This section finds the pressure giving GaCuO2 (R-3m) a band gap of 2.443 eV, within 0.020 eV, using GLLB-SC calculations in GPAW. Before the property calculations, each structure was relaxed with PBEsol. The permitted settings are 0, 5, 10, 15 and 20 GPa. No other values can be requested.

Run 1: 5 GPa, result 2.233 eV. The value is below the target, and the direction of change is not yet known. A second run at 15 GPa gives 2.453 eV. That lies within the tolerance, so no further runs are made.